For GaAs (zinc blende), the aim is a density of 5.512 g/cm³, within 0.020 g/cm³, by adjusting the pressure. Each run is calculated with Tersoff in LAMMPS 22 Jul 2025. Calculations are available only at 0, 1.5, 3 and 6 GPa.

A first calculation at 0 GPa gives 5.319 g/cm³. The value so far is too low. Since pressure raises the density, the next setting is 1.5 GPa, which gives 5.424 g/cm³. A straight line through the last two runs reaches the target at about 2.8 GPa. The nearest available setting, 3 GPa, gives 5.522 g/cm³. The search thus ends after three runs, the target of 5.512 g/cm³ being met within the tolerance.